# Biaxial strain in the (001) plane as a control parameter for the band gap of La2Ti2O7 (Fd-3m)

Calculations at the MS2 level with VASP were used to find the biaxial strain in the (001) plane for which the band gap of La2Ti2O7 (Fd-3m) equals 3.05 eV to within 0.01 eV. The atomic positions and cell parameters had been optimized with r2SCAN before these calculations were performed. The search is limited to the values 0, +1, +2 and +3 %, at which calculations can be performed.

The first calculation, performed at 0 %, yielded 3.25 eV. The first run sat at the edge of the available settings and exceeded the target. The search therefore moved inward to +2 %, where the result was 3.05 eV. With this value, the target is reproduced within the tolerance, and the search was terminated.